# Finding the pressure that gives ZrO2 (fluorite) a wanted minimum optical phonon frequency

For ZrO2 (fluorite), the minimum optical phonon frequency is to be brought to 245 cm⁻¹, within 2 cm⁻¹, by choosing the pressure. Calculations with PBE in SIESTA 5.4.2 at different settings settle the question. Here the available settings are 0, 2, 4 and 6 GPa, and results exist for no others.

At 0 GPa, the first run gives a value of 210 cm⁻¹. We started at one end of the available settings, and the value there is too low. Only the settings on the opposite side can help, so the next run uses 4 GPa and yields 246 cm⁻¹. This meets the target of 245 cm⁻¹ within the tolerance, which ends the search. By interpolation between the runs, the exact target of 245 cm⁻¹ corresponds to about 3.89 GPa.